**Finding the number of layers that gives SnO (P4/nmm) a wanted electron affinity**

Here we search for the number of layers that gives SnO (P4/nmm) an electron affinity of 3.82 eV, within 0.05 eV, using PBE+D3 in VASP. Before these calculations, the structures had been relaxed with a different method, PBE+D3(BJ). Keep in mind that runs can be done at 1, 2, 3 and 4 layers and nowhere in between.

The first run, at 1 layer, gives 2.38 eV. The first result, taken at an end of the range, was too low. That leaves settings on one side only, so we go on with 2 layers, which yields 3.51 eV. The step helped but was too short. Continuing to 3 layers gives 3.82 eV. This is within the tolerance, so the search stops here.